Using VASP with PBEsol, we search for the biaxial strain in the (110) plane that brings the minimum direct gap of GeC (zinc blende) to 3.582 eV within 0.008 eV. Runs can be carried out only at -2.25, -1.5, -0.75 and 0 %, with no intermediate settings.

A first calculation at 0 % returns 3.413 eV. The first run used a setting at one end of the available range and gave a value below the target, so only settings on one side remain. The next run, at -1.5 %, gives 3.552 eV. The last step went in the right direction but not far enough, so -2.25 % is next. It gives 3.582 eV. No further adjustment is required, as this result meets the tolerance.